Calculations with LDA in CP2K are used to find the pressure at which the lattice parameter a of Si3Ge2PbC2 (P3m1) equals 3.1264 Å to within 0.0040 Å. Within this work, runs are possible at 0, 2, 4 and 6 GPa and at no other settings.

First, 0 GPa is tried, giving 3.1374 Å. It is known that pressure usually shortens the lattice parameters. With the present value too high, the next run therefore uses 2 GPa, which yields 3.1186 Å. Between the neighbouring settings 0 GPa and 2 GPa, the results bracket the target of 3.1264 Å without either falling inside the tolerance. The search therefore finds no suitable setting. Closest is 2 GPa, which gives 3.1186 Å, and a straight line between the two results meets the target at about 1.2 GPa.